Screening films that contain barium for a target electron affinity

The search covers 11 films that contain barium and stops at one whose electron affinity is 1.00 eV, within 0.08 eV. Calculations use HSE06@PBE in GPAW 26.7.0, one candidate per run. A prior relaxation with PBEsol provided the crystal structures for these calculations. Values of the band gap, known from earlier calculations, are available for every candidate:

```
candidate,crystal structure,film,band gap (eV)
BaPCl(010),Cc,4.7 Å,2.030
BaLa2HfO6(001),–,"9 Å, La at the surface",4.201
BaSe(001),rock salt,9.8 Å,2.773
BaP2C(10-10),R-3m,6.0 Å,0.450
BaSrSn2S4(010),–,"12 Å, Sr at the surface",2.368
BaPbS2(11-20),R-3m,4.3 Å,3.224
Ba2CdAs2(100),Cmc2_1,9.1 Å,1.073
Ba2ZrS4(100),I4/mmm,7.4 Å,2.018
BaNaBi(10-10),P-62m,22.3 Å,0.805
Ba2SnO4(001),I4/mmm,6.6 Å,3.746
BaCa2As2(100),Cmc2_1,4.6 Å,1.269
```

Among films that contain barium, a larger band gap mostly goes with a smaller electron affinity, according to earlier results. This guides the choice of candidates.

1. The first run, for BaSe(001), yields an electron affinity of 2.05 eV.
2. With the value too high, BaLa2HfO6(001) follows, with a larger band gap of 4.201 eV. It yields 0.87 eV.
3. A straight line through the last two results puts the target at a band gap of about 4.044 eV. Of the remaining candidates, Ba2SnO4(001) comes nearest, at 3.746 eV, and gives 1.14 eV.

Result of the search: no match. Over three runs, the computed values together with the search rule have placed the expected band gap between 3.746 eV and 4.201 eV, and no untried candidate is in that range. The closest value obtained is 0.87 eV for BaLa2HfO6(001).